# Which of the crystals of space group Pmn2_1 that contain sulfur has the wanted band gap

The target was a band gap of 2.5 eV, within 0.1 eV. The candidates were 11 crystals of space group Pmn2_1 that contain sulfur. I calculated one at a time, with PBE in GPAW 26.7.0.

Below is what earlier calculations give for the formation energy of each candidate.

```
candidate     formation energy (eV/atom)
Sn2SeS                            -0.438
Al4SiGeS10                        -0.729
GaCuS2                            -0.515
CoSbS                             -0.365
CuAgAs2S2                         -0.123
OsSnS                             -0.150
Cu3AsS4                           -0.207
Co2CS                              0.117
ZnCd2TeSeS                        -0.567
Mg3AlBS6                          -1.102
CdHgSb2S4Cl2                      -0.491
```

For crystals of space group Pmn2_1 that contain sulfur, earlier results show a clear trend. A higher formation energy usually means a smaller band gap. So I picked candidates with that in mind.

The first candidate was Cu3AsS4. Its band gap came out at 0.0 eV. The result was below the target. So I went to a lower formation energy and chose Mg3AlBS6 (-1.102 eV/atom). That gave 2.5 eV. This one fits, so I stopped here.